## Biaxial strain in the (001) plane required for a given minimum direct gap of GeO2 (rutile)

For GeO2 (rutile), the biaxial strain in the (001) plane is sought at which the minimum direct gap equals 2.71 eV within 0.01 eV. All runs use HSE06 in PySCF. Structural relaxation preceded these calculations and was done with PBE. Runs exist for 0, +0.75, +1.5 and +2.25 % only.

The search begins at +0.75 %, with a result of 2.65 eV.
Too low, and with only one point the trend is unknown. A run at +1.5 % gives 2.61 eV.
The last two runs, joined by a straight line, point to roughly -0.38 %. 0 % is the closest setting available and yields 2.71 eV.
With that, the result lies within the tolerance, and the search stops after three runs.